**Minimum direct gap of crystals of three elements: search for a target value**

Target: a minimum direct gap of 1.181 eV, within 0.090 eV. Candidates: 13 crystals of three elements. Method: AM05 in SIESTA, one candidate per run.

Values of mean nearest-neighbour distance for each candidate, from earlier calculations, are listed below.

```
candidate         structure  mean nearest-neighbour distance (Å)
SrTiO3                  R3m                                 2.07
AgPbI3                 Cmcm                                 3.09
Al4As3P                Pmm2                                 2.43
Cs2PtBr6              Fm-3m                                 2.77
Cd4Se3S                P3m1                                 2.61
Ga2CdS4                 I-4                                 2.34
SrSnO3               I4/mcm                                 2.18
Al5InAs6               P3m1                                 2.48
TiSiO4                F-43m                                 1.66
Mg3ZnO4                 R3m                                 2.12
MgTi2O5                Pmmn                                 1.85
CsGeCl3    cubic perovskite                                 2.86
AgAsO2                 C2/m                                 1.94
```

Among crystals of three elements, a larger mean nearest-neighbour distance has mostly been found together with a smaller minimum direct gap in earlier results. This trend is used to select candidates. The first candidate is Ga2CdS4. Its minimum direct gap comes out as 2.300 eV. Too high. Moving to a larger mean nearest-neighbour distance, the next run is CsGeCl3 (mean nearest-neighbour distance 2.86 Å), with a result of 0.816 eV. A straight line through the last two results puts the target at a mean nearest-neighbour distance of about 2.73 Å. Of the remaining candidates, Cs2PtBr6 comes nearest (2.77 Å), and it gives 1.239 eV. This is the required crystal. The search is complete after three runs.